At which thickness of a film with (110) faces does the density of states near the Fermi level of MoSiGe (I4mm) reach 0.704 states/eV per atom, within 0.009 states/eV per atom? We answer this with PBE+D2 calculations in Quantum ESPRESSO 7.5. A relaxation with PBEsol provides the crystal structures for these calculations. Only 4.6, 6.9, 9.2 and 11.5 Å are available as settings for the runs.

At 11.5 Å, the first calculation yields 0.536 states/eV per atom. We begin at the edge of the range and get a value that is too low. This leaves one direction open, so we continue with 6.9 Å and obtain 0.708 states/eV per atom. That is close enough to the target of 0.704 states/eV per atom, and the search ends.